The aim was to find, among 15 crystals that contain molybdenum, a crystal with a formation energy of −0.3403 eV/atom within 0.0500 eV/atom. Calculations used PBEsol in VASP, one candidate after another. Earlier calculations provide the mean nearest-neighbour distance for all candidates. The table lists them.

| candidate | mean nearest-neighbour distance (Å) |
|---|---|
| Mo2As3 (C2/m) | 2.505 |
| CaMoPb2O6 (Fm-3m) | 2.140 |
| NiRu2Mo (P-6m2) | 2.580 |
| Nb2MoB6 (R-3m) | 1.969 |
| Ti2Ru3Mo (P4/mmm) | 2.616 |
| TaMoCN (P-6) | 2.064 |
| Zr2MoN3 (P-3m1) | 2.218 |
| TaWMoP3 (P3m1) | 2.457 |
| NbVMo2 (P4/mmm) | 2.703 |
| TlMo3Se3 (P6_3/m) | 2.709 |
| TiCo3Pt3Mo (P-4m2) | 2.607 |
| Ta2W3MoC6 (Cm) | 2.196 |
| Mo3Sb7 (Im-3m) | 2.791 |
| TaCrMo2P4 (Pmm2) | 2.410 |
| VMo4Si10 (I4/mmm) | 2.568 |

Earlier results for crystals that contain molybdenum show that those with a larger mean nearest-neighbour distance mostly have a higher formation energy. We used this to guide the choice.

NbVMo2 was calculated first. It gives −0.0903 eV/atom. The value is too high. The next candidate, NiRu2Mo, has a smaller mean nearest-neighbour distance of 2.580 Å and gives 0.1276 eV/atom. NiRu2Mo does not follow the rule of thumb, since its result lies further from the target. The mean nearest-neighbour distance is not the only factor. To lower the result, we chose TaCrMo2P4, whose mean nearest-neighbour distance is smaller (2.410 Å). This gives −0.7426 eV/atom. A straight line through the last two results puts the target at a mean nearest-neighbour distance of about 2.489 Å. Of the remaining candidates, Mo2As3 comes nearest (2.505 Å). It gives −0.3165 eV/atom. This is the crystal that was sought.